The following question is considered: which of 12 films with (010) faces has a density of states near the Fermi level of 0.46 states/eV per atom, within 0.03 states/eV per atom? The density of states near the Fermi level is obtained with PBE in VASP, one candidate after another.

From earlier calculations, the mean nearest-neighbour distance is known for each of the candidates. The table below gives these values.

| candidate | crystal structure | film | mean nearest-neighbour distance (Å) |
|---|---|---|---|
| Zr2HfCN2(010) | Immm | 9.2 Å | 2.21 |
| Fe3Sb4As2(010) | – | 10 Å, As at the surface | 2.46 |
| PdPtSi2(010) | Pmc2_1 | 12.1 Å | 2.42 |
| HfTiN(010) | Cmmm | 7.5 Å | 2.13 |
| Ta2NbCN2(010) | Amm2 | 18.5 Å | 2.08 |
| NiPdGe2(010) | P2_1/m | 5.3 Å | 2.37 |
| Zn2CrTe3(010) | Imm2 | 6.6 Å | 2.63 |
| Zr2NiPt(010) | P2_1/m | 6.3 Å | 2.63 |
| TaPO(010) | P2_1/c | 11.4 Å | 2.08 |
| TaW2Mo2(010) | Fmm2 | 6.8 Å | 2.71 |
| RhRu3(010) | Pmmn | 4.3 Å | 2.54 |
| Ti2Pt2Si3Ge(010) | – | 9 Å, Ge at the surface | 2.44 |

Earlier results for films with (010) faces show that those with a larger mean nearest-neighbour distance mostly have a higher density of states near the Fermi level. This is used to guide the choice of candidates.

The search begins with Ti2Pt2Si3Ge(010), and its density of states near the Fermi level is found to be 0.61 states/eV per atom.

A crystal with a smaller mean nearest-neighbour distance is needed because the last value is too high. The choice falls on NiPdGe2(010) (mean nearest-neighbour distance 2.37 Å), which gives 0.44 states/eV per atom.

This crystal meets the target of 0.46 states/eV per atom within the tolerance and is thus the one that was sought. The search required two runs.